The task is to find, among 12 crystals of space group Fm-3m, one whose formation energy is -2.7581 eV/atom, within 0.1000 eV/atom. I calculate candidates one by one with RPBE in GPAW. Here is the volume per atom for each candidate, as known from earlier calculations.

| candidate | volume per atom (Å³) |
|---|---|
| NaZn2CuH6 | 9.748 |
| LaAl2BiO6 | 11.313 |
| LaScAl2O6 | 10.744 |
| K2TaNbO6 | 13.342 |
| Au3W | 17.784 |
| Ba2ZrSnO6 | 15.157 |
| LaLuAl2O6 | 10.922 |
| Sr2TiSnO6 | 13.377 |
| Ba2SnPbO6 | 15.906 |
| Ba2TiSnO6 | 14.183 |
| AuW3 | 16.836 |
| Ta3Fe | 16.493 |

The choice follows a trend from earlier results for crystals of space group Fm-3m: a larger volume per atom mostly comes with a higher formation energy.

For Ba2SnPbO6, the first candidate, the formation energy comes out at -1.7300 eV/atom. Since the result lies above the target, I pick Ba2TiSnO6, whose volume per atom is smaller at 14.183 Å³. It gives -2.4211 eV/atom. Going by a straight line through the last two results, the target lies near a volume per atom of 13.343 Å³. The closest remaining candidate is K2TaNbO6, at 13.342 Å³, which gives -2.4015 eV/atom. K2TaNbO6 breaks the rule of thumb and lands further from the target. The volume per atom is only part of it. Since the result lies above the target, I pick LaAl2BiO6, whose volume per atom is smaller at 11.313 Å³. It gives -2.3995 eV/atom. LaAl2BiO6 goes the wrong way, contrary to the rule of thumb. The volume per atom alone does not decide the result. Since the result lies above the target, I pick LaScAl2O6, whose volume per atom is smaller at 10.744 Å³. It gives -2.7957 eV/atom. This lies within the tolerance, so the search ends with this crystal after five runs.